# A chosen band gap sought among films with (110) faces that contain nitrogen

A crystal with a band gap of 2.59 eV, within 0.09 eV, was sought among 15 films with (110) faces that contain nitrogen. The band gap was calculated for one candidate after another with PBE in CP2K.

The mean nearest-neighbour distance of each candidate is known from earlier calculations and is listed below.

```
candidate	crystal structure	film	mean nearest-neighbour distance (Å)
Al5Ga2N7(110)	–	11 Å, Ga at the surface	1.8780
AlIn2N3(110)	–	11 Å, Al at the surface	2.0221
ZrInCN(110)	–	9 Å, In at the surface	2.2203
Ge6P2N4O3(110)	–	9 Å, P at the surface	1.8533
TiN(110)	rock salt	4.5 Å	2.0631
InN(110)	rock salt	6.6 Å	2.2431
HfTiCN(110)	P4/mmm	8.9 Å	2.1405
Zr2AlInC2N2(110)	–	9 Å, Al at the surface	2.1551
In2PN(110)	–	8 Å, N at the surface	2.2846
In2BN3(110)	–	11 Å, B at the surface	1.8635
BN(110)	zinc blende	5.1 Å	1.4881
Ge6Sb2N4O3(110)	–	9 Å, Sb at the surface	1.9294
Al5B2N7(110)	–	11 Å, B at the surface	1.7456
In2SbN(110)	–	9 Å, N at the surface	2.4183
ZrHfN2(110)	P4/mmm	6.9 Å	2.2156
```

The candidates were chosen with the help of earlier results for films with (110) faces that contain nitrogen, in which a larger mean nearest-neighbour distance mostly goes together with a smaller band gap.

For HfTiCN(110), the first candidate, the band gap came out as 0.00 eV. To bring the result up, BN(110) was taken next, as its mean nearest-neighbour distance of 1.4881 Å is smaller. It gave 2.60 eV. This lies within the tolerance, and the search was stopped after two runs, with this crystal as the result.